Finding the thickness of a film with (110) faces that gives BeSe (zinc blende) the desired minimum direct gap

The search described below seeks the thickness of a film with (110) faces at which BeSe (zinc blende) has a minimum direct gap of 2.74 eV, within 0.03 eV, with every run done with LDA in VASP. The geometries were taken from an earlier relaxation with r2SCAN. Runs are available at 3.7, 9.2, 14.6 and 20.1 Å and at no other settings, which means the setting in question can only be one of these.

The initial run is made at 3.7 Å and gives 3.99 eV. The first run sat at one end of the available settings, and its value came out too high. That left settings on one side only, so the search moved to 9.2 Å, which gave 2.81 eV.

Continuing in the same direction, the next run at 14.6 Å gives 2.74 eV. This lies within the tolerance, so the search ends here after three runs.